We are looking for a crystal with an elastic constant C44 of 74.2 GPa, give or take 4.0 GPa, among 12 crystals of space group R-3m. Each candidate is calculated in turn with LDA, using CP2K 2026.2. The table below gives the volume per atom of every candidate, taken from earlier calculations.

```
candidate  volume per atom (Å³)
Sb2Te3                     31.4
YAlN2                      11.0
Cd2SeS                     20.7
Sb2S3                      22.7
Ge2SeS                     19.8
InAlN2                     10.2
Y2Se3                      26.5
RbKSn2O3                   21.0
ZnSiN2                      8.4
NiO                         8.4
ZnGeTe2                    23.7
Pb2TeS                     28.1
```

For crystals of space group R-3m, earlier data show a lower elastic constant C44 mostly accompanying a larger volume per atom. That trend informs which candidate comes next. A first run on Pb2TeS returns an elastic constant C44 of 52.6 GPa. Too low. Moving to a smaller volume per atom, we try Sb2S3 (22.7 Å³), which gives 36.3 GPa. With Sb2S3 the value moved away from the target rather than towards it, which shows that volume per atom is not the whole story. The search continues. Since that is too low, YAlN2 is run next for its smaller volume per atom (11.0 Å³). It gives 111.9 GPa. As the result is above the target, the next candidate should have a larger volume per atom. Ge2SeS, at 19.8 Å³, comes out at 76.8 GPa. That is the one. Four runs in all.